Which of 12 crystals with the Heusler structure has a density of 10.8 g/cm³, within 0.2 g/cm³? The density is calculated with MACE-MPA-0 in MACE 0.3.16, one candidate at a time.

The mean atomic mass of each candidate, known beforehand, is listed below.

```
candidate,mean atomic mass (u)
CoAg2Sn,98.3
TiCo2Sn,71.1
VMn2Tl,91.3
AgAuHg2,176.5
AlFe2W,80.6
LiAl2Pd,41.8
CdFe2Hg,106.2
TaAgRu2,122.7
ZrCu2Hg,104.7
TiPd2Sn,94.9
Ni2SiGe,54.5
Lu2MgAl,100.3
```

Among crystals with the Heusler structure, a higher mean atomic mass has mostly gone with a higher density in earlier results, and the search uses this.

Starting with LiAl2Pd, the density comes out at 4.9 g/cm³. The result is below the target. We move to a higher mean atomic mass and take TaAgRu2 (122.7 u), which gives 13.0 g/cm³. Linear estimate: mean atomic mass ≈ 100.7 u. Closest remaining candidate: Lu2MgAl, at 100.3 u. Result: 7.1 g/cm³. A straight line through the last two results puts the target at a mean atomic mass of about 114.3 u. Nearest among the rest is CdFe2Hg (106.2 u), which gives 10.7 g/cm³. The crystal fits the target 10.8 g/cm³. The search is finished.